Finding the strain along [111] under uniaxial stress that gives Sn (diamond) the density we want

We run UPET 0.3.1 with PET-OMat-S on Sn (diamond) and change the strain along [111] under uniaxial stress until the density lands on 5.410 g/cm³, within 0.006 g/cm³. Here the calculations cover -2, -1, 0, +1 and +2 % and no other settings.

Running first at 0 %, we get 5.353 g/cm³. Right now we are too low. Here the physics helps: stretching a crystal usually lowers its density. That points us to -2 %, which gives 5.411 g/cm³. This one lands close enough to 5.410 g/cm³, inside the tolerance, and the search ends. An interpolation between the runs gives about -1.97 % for exactly 5.410 g/cm³.